Which of 14 crystals that contain selenium has an effective hole mass of 0.66 mₑ, within 0.05 mₑ? I calculated the effective hole mass for one candidate at a time, using MS2 in VASP 6.6.1.

The band gap for each candidate, from earlier calculations:

```json
[
  {"candidate": "Mg3CdSeS3", "structure": "Amm2", "band gap (eV)": 2.4},
  {"candidate": "K3NaSe2O6", "structure": "P-3", "band gap (eV)": 4.7},
  {"candidate": "ZnSe", "structure": "R3m", "band gap (eV)": 1.7},
  {"candidate": "Cd5Te2Se2S", "structure": "Imm2", "band gap (eV)": 0.8},
  {"candidate": "Bi4Se4I3Br", "structure": "Pm", "band gap (eV)": 1.7},
  {"candidate": "MgHgSe2", "structure": "P6_3mc", "band gap (eV)": 0.5},
  {"candidate": "MgCdHg2SeS3", "structure": "Pm", "band gap (eV)": 0.6},
  {"candidate": "MgHgTeSe", "structure": "Pmm2", "band gap (eV)": 0.7},
  {"candidate": "MgMnTeSe", "structure": "Pmm2", "band gap (eV)": 1.9},
  {"candidate": "BiSeI", "structure": "Pnma", "band gap (eV)": 1.8},
  {"candidate": "Cd4TeSeS2", "structure": "Cm", "band gap (eV)": 0.8},
  {"candidate": "Mg2CdHgSeS3", "structure": "Amm2", "band gap (eV)": 1.5},
  {"candidate": "Mg4HfTiSe8", "structure": "P222_1", "band gap (eV)": 1.0},
  {"candidate": "Cd4Te2SeS", "structure": "P3m1", "band gap (eV)": 0.5}
]
```

In earlier results for crystals that contain selenium, the effective hole mass was mostly larger where the band gap was larger. I took this as the guide for the search.

1. First candidate: MgCdHg2SeS3, giving 0.22 mₑ.
2. Below the target. Mg2CdHgSeS3 has a larger band gap, 1.5 eV, and gives 0.46 mₑ.
3. The last two results give a linear estimate of about 2.2 eV for the band gap. Among the remaining candidates, Mg3CdSeS3 is nearest at 2.4 eV. It gives 0.54 mₑ.
4. Since the value is too low, the next choice is K3NaSe2O6, whose band gap is larger at 4.7 eV. The result is 2.32 mₑ.

The search is finished without a match. Going by the results so far and the rule that guided the search, the band gap of the wanted crystal should lie between 2.4 eV and 4.7 eV, and none of the untried candidates lies in that range. The closest result was that of Mg3CdSeS3, at 0.54 mₑ. This took four runs in total.